## The density of ScNi5 (P6/mmm) as a function of the biaxial strain in the (10-10) plane

At which biaxial strain in the (10-10) plane does the density of ScNi5 (P6/mmm) reach 7.38 g/cm³, within 0.02 g/cm³? We answer this with a series of SevenNet-0 calculations in SevenNet. Only the settings -1.2, 0, +1.2 and +2.4 % were available for the calculations, and any answer must be drawn from them.

At 0 %, the initial run gives 7.32 g/cm³.
The value so far was too low. Because stretching a crystal usually lowers its density, the next run used -1.2 %, which gave 7.41 g/cm³.
Although the results for the adjacent settings -1.2 % and 0 % enclose the target of 7.38 g/cm³, both lie outside the tolerance, so the search found no suitable setting. The closest is -1.2 %, with 7.41 g/cm³, and a straight-line estimate puts the crossing at about -0.8 %.